The task was to find which of 10 crystals that contain phosphorus had an effective electron mass of 0.08 mₑ, within 0.02 mₑ. The effective electron mass was calculated with r2SCAN+D3(BJ) in GPAW for one candidate at a time. Before these calculations, all structures had been relaxed with PBE.

The table below lists the band gap of each candidate, taken from earlier calculations.

| candidate | structure | band gap (eV) |
|---|---|---|
| Na6SbPS8 | P-4 | 2.172 |
| InP3O9 | Cc | 5.113 |
| GaInP2 | P3m1 | 0.998 |
| GaAlP2 | P3m1 | 1.907 |
| AlP | wurtzite | 2.316 |
| GaP | wurtzite | 1.690 |
| GaP3O9 | Cc | 5.548 |
| Na3PS4 | P-42_1c | 2.650 |
| Si3P4 | P6_3 | 0.444 |
| Ga6As5P | Cm | 0.887 |

Earlier results showed a trend for crystals that contain phosphorus: those with a larger band gap mostly had a larger effective electron mass. This guided which candidate was tried.

The first calculation was for Ga6As5P, and the result was 0.05 mₑ.

This was too low, so a crystal with a larger band gap was chosen next: GaP, whose band gap was 1.690 eV. It gave 0.19 mₑ.

A linear estimate based on the last two results gave a band gap of about 1.059 eV. The closest remaining candidate, GaInP2 at 0.998 eV, gave 0.19 mₑ.

In total, three runs were made. Judging from the results and the rule used for the search, the band gap of the wanted crystal was expected to lie between 0.887 eV and 0.998 eV. None of the remaining candidates had a band gap in this range, so the search ended there. The closest value had been 0.05 mₑ, obtained for Ga6As5P.